Among 13 crystals that contain molybdenum, the aim is one with a Drude plasma energy of 7.522 eV, give or take 0.200 eV. The Drude plasma energy is calculated with PBEsol in Quantum ESPRESSO for one candidate after another.

Earlier calculations already give the Fermi velocity of each candidate, as the table shows.

| candidate | structure | mean Fermi velocity (×10⁵ m/s) |
|---|---|---|
| TaWMo | I4mm | 8.3 |
| NbMo | CsCl type | 8.7 |
| Ti2GaMo | P4/mmm | 3.7 |
| TaW2Mo | P4mm | 7.5 |
| NbMoSi | P3m1 | 5.5 |
| PtMo | Pmma | 3.8 |
| RuMoSi | half-Heusler | 3.6 |
| NbMo | Cmme | 6.6 |
| TiAlMo2 | P4/mmm | 3.9 |
| Ta2Mo | Fmmm | 5.9 |
| RuMoSiC | P3m1 | 2.3 |
| MoSb | WC type | 5.3 |
| AgMo | Pmma | 3.9 |

Earlier results for crystals that contain molybdenum show that those with a higher Fermi velocity mostly have a higher Drude plasma energy as well, which helps guide the choice.

1. Starting with AgMo, the calculation gives 5.343 eV.
2. To bring the value up, a crystal with a higher Fermi velocity is chosen: NbMo (Cmme), at 6.6 ×10⁵ m/s. It gives 7.622 eV.

That matches the target of 7.522 eV, so this crystal is the one sought.